Which of 11 crystals that contain lanthanum has a density of 10.5 g/cm³, within 0.1 g/cm³? To find out, I calculated the density of the candidates one at a time with PET-OMat-S in UPET.

For all candidates the mean atomic mass was already available, as follows:

| candidate | structure | mean atomic mass (u) |
|---|---|---|
| Ba2LaTaO6 | Fm-3m | 69 |
| La4NiPdO8 | C2/m | 61 |
| La2Ti2O7 | Fd-3m | 44 |
| LaLuB4C4 | P4/m | 41 |
| LiLaTa2O7 | I-4m2 | 56 |
| LaNiBN | P4/nmm | 56 |
| LaMn2Ge2 | I4/mmm | 79 |
| La2MnCoO6 | Fm-3m | 49 |
| LaCoO3 | cubic perovskite | 49 |
| LaCdIr | P-62m | 148 |
| La4N2O3 | P-6m2 | 70 |

For crystals that contain lanthanum, earlier results indicate that the density is mostly higher where the mean atomic mass is higher. The choice of candidates followed this.

1. The first candidate was LaLuB4C4, for which the density came out as 6.3 g/cm³.
2. This value is too low. A higher mean atomic mass was called for, so I chose LaCdIr, at 148 u, which gave 10.5 g/cm³.

This is the crystal I was looking for, so the search ends here.